The strain normal to the plane of Ti2N (I4_1/amd) is to be brought to -1.38 %, within 0.30 %, by choosing the biaxial strain in the (001) plane. Each run is a GFN1-xTB calculation in tblite. Calculations can only be run at the following settings: -2, -1, +1 and +2 %.

At -1 % the result is 1.33 %. So far the result is too high, and a crystal that is stretched in a plane usually gets thinner across it. This points to +2 %, where we obtain -2.79 %. A straight line through the last two runs reaches the target at about +1.0 %. The nearest available setting is +1 %, which gives -1.37 %. This is within the tolerance of the target, so the search ends here.

The following table sets out each run in turn, in the order in which the calculations were made.

```
strain (%)  normal strain (%)
-1                       1.33
2                       -2.79
1                       -1.37
```